Search of crystals that contain indium for a wanted longitudinal speed of sound

To find a crystal among 12 crystals that contain indium with a longitudinal speed of sound of 4.811 km/s (within 0.100 km/s), I calculated candidates one at a time using PBEsol in the unnamed plane-wave code. For all candidates, the mean atomic mass is known beforehand:

\begin{tabular}{lr}
\hline
candidate & mean atomic mass (u) \\
\hline
Ga5In3Sb8 (I-4m2) & 104 \\
Al2In4PN5 (P3m1) & 51 \\
In4Se5S (P1) & 89 \\
AlGa2In3Sb4P2 (C2) & 88 \\
ScGaIn2O6 (P-6m2) & 44 \\
AlGa2InSb4 (P3m1) & 96 \\
In6AsPN4 (P3m1) & 71 \\
Al3In3SbAs4P (Cm) & 73 \\
AlGaIn2S6 (P-6m2) & 52 \\
ScInO3 (R-3) & 42 \\
Al2GaInSbAs3 (Cm) & 73 \\
Ga3In5Sb8 (I-4m2) & 110 \\
\hline
\end{tabular}

The choice is guided by a trend seen in earlier results for crystals that contain indium: a higher mean atomic mass mostly goes with a lower longitudinal speed of sound.

The first candidate is Ga3In5Sb8, and its longitudinal speed of sound comes out as 3.636 km/s. The value falls short, so the choice falls on AlGa2In3Sb4P2, which has a lower mean atomic mass of 88 u. It gives 4.203 km/s. A straight line through the last two results puts the target at a mean atomic mass of about 64 u. Of those left, In6AsPN4 comes nearest (71 u), and it gives 4.792 km/s. This crystal matches 4.811 km/s within tolerance, which ends the search.